Here I determine the biaxial strain in the (0001) plane at which Au5Sb (R32) reaches a volume per atom of 19.115 Å³, within 0.020 Å³, by calculation with PET-OMat-S in UPET 0.3.1. For the calculations, I am limited to -1.6, -0.8, 0, +0.8 and +1.6 %.

Starting at 0 %, I get 19.171 Å³.

So far the value is too high. From physics, stretching a crystal usually gives it more volume. I therefore continue with -0.8 %, and the result is 19.104 Å³.

This is within the tolerance, so the search ends here after two runs.

Interpolating between the runs, I would expect exactly 19.115 Å³ at about -0.669 %.